The aim is to identify one of 10 crystals of space group Fm-3m with a minimum direct gap of 3.490 eV, accurate to 0.200 eV, and HSE06@PBE calculations in GPAW are carried out candidate by candidate. The geometries entering these calculations stem from an earlier relaxation with r2SCAN.

The following table records the mean atomic mass, already known for every candidate.

| candidate | mean atomic mass (u) |
|---|---|
| Cs2NaYCl6 | 59 |
| Rb2PbCl6 | 66 |
| Sr2ZrHfO6 | 54 |
| Rb2PtI6 | 125 |
| CaMoPb2O6 | 65 |
| RbK2BiCl6 | 59 |
| Ba2CaMoO6 | 51 |
| Rb2SnCl6 | 56 |
| Li3InF6 | 25 |
| Cs2NaBiCl6 | 71 |

Earlier results for crystals of space group Fm-3m point to a common trend: where the mean atomic mass is higher, the minimum direct gap is mostly smaller. This relation guided the choice of candidates.

The first candidate is Rb2PbCl6, whose minimum direct gap comes out as 2.400 eV. Too low a result leads next to Ba2CaMoO6, whose mean atomic mass of 51 u is lower, and the calculation gives 3.991 eV. A straight line through the last two points indicates a mean atomic mass of about 56 u, and Rb2SnCl6, whose mean atomic mass of 56 u is the nearest among the rest, returns 3.872 eV. Too high a result leads next to Cs2NaYCl6, whose mean atomic mass of 59 u is higher, and the calculation gives 6.694 eV. Against expectation, Cs2NaYCl6 takes the search further from the target, showing that the mean atomic mass does not account for everything. As the result exceeds the target, the search turns to a crystal with a higher mean atomic mass, namely CaMoPb2O6 (65 u), and obtains 3.494 eV. The crystal thus satisfies the requirement, and the search concluded after five runs.